At which share of Ni replaced by Pt does the lattice parameter a of MnFeNi6 (Fm-3m) reach 7.7144 Å, within 0.0400 Å? We answer this with PET-OMat-S calculations in UPET. The available settings are 0, 33.3, 83.3 and 100 %. No other settings can be run.

At 100 %, the first run gives 7.8339 Å. The first run used an end setting and gave a value that was too high. Only settings on one side remain. The next is 33.3 %, which gives 7.3719 Å. The linear estimate is about 83 %. We use 83.3 %, the nearest setting, and obtain 7.7339 Å. The result meets the tolerance. We stop here.